**Selecting from crystals of space group Cm by transverse speed of sound**

Among 10 crystals of space group Cm, one with a transverse speed of sound of 1.90 km/s, within 0.06 km/s, is sought. Candidates are calculated one at a time with PET-OMAD-S in UPET. The following table gives, for each candidate, the mean nearest-neighbour distance obtained in earlier calculations.

| candidate | mean nearest-neighbour distance (Å) |
|---|---|
| SiGe9Sn2 | 2.4675 |
| Si3GeSn3 | 2.4748 |
| AlB4SbAs4 | 2.1239 |
| ZnCdSe2 | 2.4919 |
| MgCdSeS | 2.5084 |
| In5AsP4 | 2.5535 |
| Mg4IBr7 | 2.6465 |
| Cd4Se3S | 2.5811 |
| Al2In4SbAs5 | 2.5353 |
| AlGa2In3N6 | 1.9830 |

Earlier results for crystals of space group Cm show that those with a larger mean nearest-neighbour distance mostly have a lower transverse speed of sound. The choice of candidate follows this rule. Starting with Cd4Se3S, the result is 1.64 km/s. The result is too low, which points to a smaller mean nearest-neighbour distance. The next candidate is therefore MgCdSeS, with a mean nearest-neighbour distance of 2.5084 Å, and it gives 1.93 km/s. With this value inside the tolerance, the search is complete after two runs.